The question here is at which share of O replaced by S the lattice parameter b of Sr2CuO3 (Immm) reaches 4.3217 Å, within 0.0100 Å. We answer it with PBEsol calculations in VASP. We were able to run the calculations at 0, 33.3, 66.7 and 100 %, and at no other settings.

At 66.7 %, the starting point, the result is 4.3563 Å. Because the value lies above the target and the direction is not yet known, we add a run at 100 %. It yields 4.6217 Å. The last step went the wrong way, so the next run is at 33.3 %, on the other side. It gives 4.3238 Å. The result is close enough to the target of 4.3217 Å, and the search stops after three runs.